## What strain along [001] under uniaxial stress brings the volume per atom of TiTaNbN3 (Pmm2) to a target value

To find the strain along [001] under uniaxial stress at which the volume per atom of TiTaNbN3 (Pmm2) comes to 10.530 Å³ (within 0.010 Å³), I ran PET-MAD-S 1.6 calculations in UPET. The available runs are at -2, -1, 0, +1 and +2 %, and computing at any other setting was not possible.

I began at -2 % and got 10.308 Å³.

Given that stretching a crystal usually gives it more volume and that the result is too low, -1 % is next. That run returned 10.380 Å³.

The last two results, joined by a straight line, hit the target at roughly +1.1 %. So next is +1 %, giving 10.525 Å³.

Close enough: the result is within tolerance, and three runs were needed in total.